Our question: at what pressure does the density of Nb3Co8Mo (P-4m2) reach 9.51 g/cm³, within 0.02 g/cm³? We answer it with SevenNet-0 calculations in SevenNet. Our choice is limited to 0, 3, 6 and 12 GPa. Any other setting is outside what we can compute.

First try: 0 GPa. This gives 9.25 g/cm³.
So far the value is too low. Since pressure raises the density, the search moves to 6 GPa. That run gives 9.50 g/cm³.
That meets the tolerance. No further runs are needed.